### Pressure as a handle on the density of TaNb2VO10 (Cm)

In this exercise, the pressure is varied until the density of TaNb2VO10 (Cm) lies within 0.03 g/cm³ of 5.54 g/cm³. The density is calculated with r2SCAN in VASP 6.6.1. For this exercise, the available settings are limited to 0, 2, 4, 6 and 8 GPa.

We start at 0 GPa and obtain 5.18 g/cm³. So far the result is too low, and it is known that pressure raises the density. The search therefore continues with 2 GPa and obtains 5.28 g/cm³. The last two runs, joined by a straight line, point to about 7.2 GPa. At 8 GPa, the nearest setting available, the result is 5.73 g/cm³. Drawing a straight line through the last two results gives an estimate of about 5.5 GPa. We run at 6 GPa, the nearest available setting, and get 5.54 g/cm³. Since this is within the tolerance, no further runs are needed. In total the search took four runs.